We look for the biaxial strain in the (0001) plane that brings the band gap of Y2O3 (P-3m1) to 4.11 eV, within 0.01 eV, using PBEsol calculations in Elk. Relaxation of the structures was done first, with PBE. Runs are possible only at the following settings: -0.5, 0, +0.5 and +1 %.

The search starts at 0 %, which gives 4.07 eV. This is too low, and one run does not show which way to go. A second run at +1 % gives 4.01 eV. Drawing a straight line through the last two results puts the target near -0.67 %. The run at -0.5 %, the nearest setting, gives 4.11 eV. The target 4.11 eV is met within the tolerance, and the search ends.